Which of the crystals that contain tellurium has the wanted elastic constant C33

There are 9 crystals that contain tellurium to choose from. The target is an elastic constant C33 of 61 GPa, with a tolerance of 1 GPa. The candidates are calculated one after another with rev-vdW-DF2 in VASP 6.6.1.

We begin with known values. The following table gives the volume per atom of each candidate from earlier calculations.

```
candidate   structure  volume per atom (Å³)
HfTe2       CdI2 type                  29.8
WMo3Te6Se2      P-6m2                  24.1
WTe2         P6_3/mmc                  25.5
WTeS           P6_3mc                  21.2
BiSbTe3           R3m                  33.7
Al2TeSe        P6_3mc                  28.2
ZnSnTe2          P4mm                  30.7
Ga2TeSe        P6_3mc                  27.9
In2TeSe        P6_3mc                  33.2
```

We use a trend to guide the search. For crystals that contain tellurium, earlier results link a larger volume per atom to a lower elastic constant C33 in most cases.

1. I started with ZnSnTe2. The calculation gives 24 GPa.
2. The value lies below the target. A crystal with a smaller volume per atom is therefore next. This is WTeS, at 21.2 Å³. The result is 60 GPa.

The result lies within the tolerance. This crystal is the answer, found after two runs.